Among 11 crystals of space group P-6m2, we look for a density of 7.8 g/cm³, within 0.4 g/cm³. One candidate at a time, PBEsol calculations in VASP give the density. Below, each candidate comes with its known mean atomic mass.

```
candidate   mean atomic mass (u)
Ag3Au3Sn2                 143.99
Ti6AlSiC4                  32.53
Y4AsPSe3                   77.60
ScGaIn2O6                  44.03
NaSr2AsCl2                 57.34
Cd2BrCl3                   68.51
ZrHf9                     169.76
SrCaPt2O6                  61.39
TiW2N3                     76.26
Y2AlP3                     49.62
In4Ag                     113.43
```

Among crystals of space group P-6m2, a higher mean atomic mass mostly goes with a higher density, according to earlier results. This guides which candidate we try.

For Y4AsPSe3, the first candidate, we get 4.9 g/cm³.

We need a higher result, so we take In4Ag, with a higher mean atomic mass of 113.43 u. The calculation gives 8.0 g/cm³.

This is the crystal we look for, and no further candidates are needed.